## Screening single layers for a chosen ionisation energy

Out of 10 single layers, we wanted the one whose ionisation energy is 6.641 eV, give or take 0.100 eV. Each candidate was calculated in turn with HSE06@PBE, using GPAW. For the crystal structures, a relaxation with another method, r2SCAN, was done first. Previous calculations provide the band gap of all candidates, as follows:

| candidate | band gap (eV) |
|---|---|
| KI | 5.0 |
| InF | 2.4 |
| HgCl2 | 3.8 |
| Sb | 1.7 |
| BiSb3Te3Se3 | 0.9 |
| ZrS2 | 2.3 |
| ZnCl2 | 6.1 |
| CdCl2 | 5.3 |
| P | 2.7 |
| BN | 5.6 |

Among single layers, a larger band gap has mostly gone with a higher ionisation energy in earlier results. I used that to guide the choice.

I started with BiSb3Te3Se3, which gives 5.395 eV.

The result is below the target. I therefore moved to a crystal with a larger band gap, namely InF (2.4 eV), which gives 5.271 eV.

This time the rule of thumb failed: InF ended up further from the target. Clearly there is more to it than the band gap, but the search continues. Since the value falls short, the next candidate is HgCl2, whose band gap of 3.8 eV is larger. The result is 8.645 eV.

A straight line through the last two results puts the target at a band gap of about 3.0 eV. Of the crystals left, P comes nearest (2.7 eV), and it gives 6.633 eV.

This crystal is the answer, since its result is within the tolerance of the target.